The aim is to find the biaxial strain in the (001) plane at which the mean nearest-neighbour distance of Si2N2O (Cmc2_1) reaches 1.6760 Å, within 0.0010 Å. Calculations with PBEsol in VASP are used to answer this. The choice is limited to -2.4, -1.2, 0, +1.2 and +2.4 %, because runs were possible only at these settings.

We start at 0 %, which gives 1.6706 Å. Up to this point the value was too low. It is known that stretching a crystal usually moves its atoms apart, so the search moved to +1.2 % and obtained 1.6762 Å. The run at +1.2 % gives 1.6762 Å, which meets the target of 1.6760 Å. In total, two runs were needed. Exactly 1.6760 Å would lie at about +1.16 %, based on interpolation between the runs.